Search among 12 crystals of space group P1 for a longitudinal speed of sound of 3.53 km/s, within 0.20 km/s. Each candidate is calculated separately with MACE-MPA-0, using MACE. Previous calculations provide the volume per atom of all candidates. They are collected in the following table.

| candidate | volume per atom (Å³) |
|---|---|
| CdSiGeSnO7 | 12.9 |
| Zr3Hf3O2 | 17.8 |
| MgZnCd2TeSe3 | 29.2 |
| HfSnSe2S2 | 22.5 |
| Mg3ZnCd4O8 | 14.4 |
| ScAl3Ga4O12 | 10.8 |
| Y2Sc2InN5 | 13.1 |
| Ti5V3O16 | 11.0 |
| Zn3Al6In | 17.4 |
| Na2Ga2SiGe3O12 | 11.7 |
| ScAl4Ga2InO12 | 11.0 |
| Zn4Si3GeN8 | 10.9 |

The choice is guided by earlier results for crystals of space group P1: in these, a larger volume per atom mostly comes with a lower longitudinal speed of sound.

First candidate: Mg3ZnCd4O8, with 5.20 km/s. The value is above the target. The next candidate, Zr3Hf3O2, has a larger volume per atom of 17.8 Å³ and yields 4.84 km/s. Too high. Next is a crystal with a larger volume per atom, namely HfSnSe2S2 (22.5 Å³), which gives 3.39 km/s. This crystal meets the target 3.53 km/s within the tolerance, so it is the one sought. The search ends after three runs.